Selecting from crystals that contain gold by Fermi velocity

The candidates are 9 crystals that contain gold. The goal is a Fermi velocity of 2.1 ×10⁵ m/s, within 0.3 ×10⁵ m/s. Each candidate is calculated separately with PBEsol in CP2K. Structure relaxation was done in a separate step with r2SCAN.

Each candidate's mean atomic mass is available before the search starts. The values are as follows.

| candidate | mean atomic mass (u) |
|---|---|
| LiAu3 (I4/mmm) | 149.5 |
| InAuO2 (R-3m) | 85.9 |
| Au3Pd (I4/mmm) | 174.3 |
| Ga2Au (antifluorite) | 112.1 |
| AgAu2 (CdI2 type) | 167.3 |
| LiScAuSn (F-43m) | 91.9 |
| LiZnAuSn (F-43m) | 97.0 |
| CuAuBr2 (R-3m) | 105.1 |
| InAuSb2 (P3m1) | 138.8 |

The choice of candidates is guided by earlier results for crystals that contain gold. In these, the Fermi velocity is mostly higher when the mean atomic mass is higher. Au3Pd is calculated first. It gives 8.8 ×10⁵ m/s. This result is too high. The next candidate therefore has a lower mean atomic mass. It is Ga2Au, with a mean atomic mass of 112.1 u. Its result is 11.1 ×10⁵ m/s. Ga2Au breaks the expected tendency. Its result is further from the target than before. The mean atomic mass is therefore not the only factor. Since the value is too high, the next crystal needs a lower mean atomic mass. InAuO2 has a mean atomic mass of 85.9 u. Its calculated value is 2.0 ×10⁵ m/s. This crystal is the one that was looked for. The search ends here.